This search looks for the biaxial strain in the (111) plane at which Y2Ti2O7 (Fd-3m) has a mean nearest-neighbour distance of 2.012 Å, within 0.001 Å. Each run uses PET-MAD-S 1.6 in UPET. Runs are available only at -1.6, -0.8, 0, +0.8 and +1.6 %.

Starting at +0.8 %, the calculation gives 2.023 Å.

So far the result is too high. Because stretching a crystal usually moves its atoms apart, the search moved to -0.8 %. That run gave 2.012 Å. This is within the tolerance of the target, so the search stops.